### Finding the strain along the line at right angles to a shortest lattice vector under uniaxial stress that gives SnSb2Te4 (single layer) a chosen electron affinity

Using PBEsol in GPAW with local orbitals, we look for the strain along the line at right angles to a shortest lattice vector under uniaxial stress at which SnSb2Te4 (single layer) has an electron affinity of 4.210 eV, give or take 0.030 eV. Runs are limited to 0, +1.5, +3 and +6 %, and no other setting can be chosen.

A first run at +3 % yields 4.330 eV. The value is too high. With only one run we cannot tell the direction, so we try 0 % next and get 4.080 eV.

Drawing a straight line through the last two results, we expect the target near +1.6 %. We run the closest available setting, +1.5 %, and get 4.193 eV. With that, the target is reached within the tolerance and the workflow stops.

All runs described so far are summarized below, listed in the order they were performed.

```
strain (%)  electron affinity (eV)
3                            4.330
0                            4.080
1.5                          4.193
```